At which biaxial strain in the (0001) plane does the maximum zone-centre phonon frequency without LO shift of HfSe2 (CdI2 type) come to 223 cm⁻¹, within 1 cm⁻¹? Calculations with PBE+D3(BJ) in VASP are used to answer this. Calculations are available only at the following settings: -1.6, -0.8, 0, +0.8 and +1.6 %.

Run 1 is made at 0 % and gives 219 cm⁻¹.

This is below the target, and a single run does not show which way to go, so a second run is made at +0.8 %. It gives 215 cm⁻¹.

From a straight line through the two latest runs, the target lies at about -0.80 %. The nearest setting available is -0.8 %. It gives 223 cm⁻¹.

This is within the tolerance, and the search was stopped after three runs.